### Search over pressure for a target lattice parameter b in Cu3Ag3Sn2 (Pmm2)

We asked at which pressure the lattice parameter b of Cu3Ag3Sn2 (Pmm2) reaches 5.6839 Å, to within 0.0100 Å, and answered this with MACE-MPA-0 calculations in MACE 0.3.16. Runs could be performed only at 0, 2.5, 5 and 10 GPa.

The first run, at 0 GPa, gives 5.9007 Å. Our value is too high. We know that pressure usually shortens the lattice parameters, so the next setting to try is 2.5 GPa, and it yields 5.8240 Å. The linear estimate based on the last two runs is about 7.1 GPa. At 5 GPa, the nearest setting available, the result is 5.7648 Å. Fitting a straight line to the last two points gives an estimate of about 8.4 GPa. The next run is at the nearest available setting, 10 GPa, and gives 5.6791 Å. With this, the target of 5.6839 Å is met within the tolerance, and the search is finished after four runs.